Locating the biaxial strain in the (001) plane at which GaSb (zinc blende) attains a given volume per atom

Using SevenNet 0.13.0 with SevenNet-0, we determine the biaxial strain in the (001) plane at which the volume per atom of GaSb (zinc blende) comes to 30.551 Å³, allowing a tolerance of 0.040 Å³. Runs are limited to 0, +1, +2 and +3 %, and no intermediate settings are available.

We begin at +3 %, which gives 30.803 Å³. So far the value is too high. It is known that stretching a crystal usually gives it more volume. The search therefore moves to +2 %, which gives 30.561 Å³. The result is within the tolerance of the target value, so no further runs are needed.